Finding the biaxial strain in the (001) plane that gives WSiC2 (I-42d) a chosen mean nearest-neighbour distance

Calculations with MACE-MPA-0, run in MACE 0.3.16, can tell us at which biaxial strain in the (001) plane the mean nearest-neighbour distance of WSiC2 (I-42d) comes to 1.9344 Å, within a tolerance of 0.0007 Å. Only the following settings can be computed: -2, -1, 0, +1 and +2 %.

We begin at +1 %, which gives 1.9379 Å.

With the current result too high, physics offers a clear hint: stretching a crystal usually moves its atoms apart. Following that hint, the search moves to -1 %, which gives 1.9310 Å.

A straight line through the last two runs reaches the target at about 0.0 %. The nearest available setting is 0 %, which gives 1.9343 Å.

With this, the target of 1.9344 Å is met within the tolerance, and no further runs are needed.